Dependence of the electronic permittivity of KTaO3 (cubic perovskite) on biaxial strain in the (001) plane

The biaxial strain in the (001) plane at which KTaO3 (cubic perovskite) attains an electronic permittivity of 5.50, within 0.01, is sought through calculations with PBEsol in Quantum ESPRESSO. The runs are restricted to -1.6, -0.8, 0, +0.8 and +1.6 %.

Initially, at 0 %, the value is 5.47.

To learn which way raises the value, which is too low, a second run at +1.6 % follows, with 5.53.

A linear estimate places the target at about +0.80 %. The run at the nearest setting, +0.8 %, yields 5.50.

This meets the target within the tolerance and concludes the search.